Tuning the Young's modulus of ScN (rock salt) through the share of Sc replaced by Y

We look for the share of Sc replaced by Y that gives ScN (rock salt) a Young's modulus of 291.33 GPa, within 4.00 GPa, using PBE calculations in VASP. The available runs cover 0, 25, 50, 75 and 100 % and nothing in between.

Starting from 75 %, the calculation gives 301.90 GPa.

The value is above the target. One point gives no direction, so we try 25 % next and get 337.33 GPa.

Drawing a straight line through the last two points puts the target near 90 %. The closest setting we can use is 100 %, and it yields 289.71 GPa.

This lies close enough to the target to end the search.